At what strain along [1-100] under uniaxial stress does the mean nearest-neighbour distance of ZrAl4C4 (P-3m1) reach 2.0434 Å, to within 0.0010 Å? This question is addressed here by calculations with PBE in VASP. The set of settings at which calculations were possible is limited to -3, -2, -1 and 0 %.

A first run is made at 0 %, giving 2.0501 Å. At this stage the result is too high. It is known that stretching a crystal usually moves its atoms apart, and the search therefore moves to −2 %. This setting gives 2.0368 Å.

Drawing a straight line through the two most recent results suggests about −1.0 %. The run is therefore made at −1 %, the nearest available setting, and yields 2.0436 Å. Since this agrees with the target of 2.0434 Å to within the tolerance, the search concludes after three runs.